**Finding the thickness of a film with (100) faces at which BaHCl (P4/nmm) reaches a target minimum direct gap**

We look for the thickness of a film with (100) faces that brings the minimum direct gap of BaHCl (P4/nmm) to 4.4 eV (tolerance 0.1 eV), using PBEsol in SIESTA. Runs are possible only at 4.3, 6.5, 8.7 and 10.9 Å.

A run at 10.9 Å opens the search with 3.7 eV.

The opening run takes an extreme setting. Its value comes out too low, so only the settings on one side stay in play. Next is 8.7 Å, which gives 3.9 eV.

The direction is right, but the step is too short. At 6.5 Å, the value becomes 4.0 eV.

The result moves closer but still misses the target. A run further on, at 4.3 Å, gives 4.4 eV.

This meets the target of 4.4 eV within the tolerance, and the search stops.